**Target density of Fe2CoNiB2 (Pma2) reached through the biaxial strain in the (001) plane**

At which biaxial strain in the (001) plane does the density of Fe2CoNiB2 (Pma2) come to 7.769 g/cm³, within 0.007 g/cm³? This is determined with PET-OMat-S in UPET. Calculations are available for 0, +0.5, +1 and +1.5 % only.

A first run at +1 % gives 7.729 g/cm³. The result is too low, and stretching a crystal usually lowers its density. The next setting is therefore 0 %, for which 7.818 g/cm³ is obtained. Linear estimation from the last two results gives about +0.55 %. At +0.5 %, the nearest setting available, 7.773 g/cm³ is obtained. At +0.5 %, a value of 7.773 g/cm³ is found, which meets the target. The search required three runs.

The runs are summarised in the following table, in the order in which they were carried out.

| strain (%) | density (g/cm³) |
|---|---|
| 1 | 7.729 |
| 0 | 7.818 |
| 0.5 | 7.773 |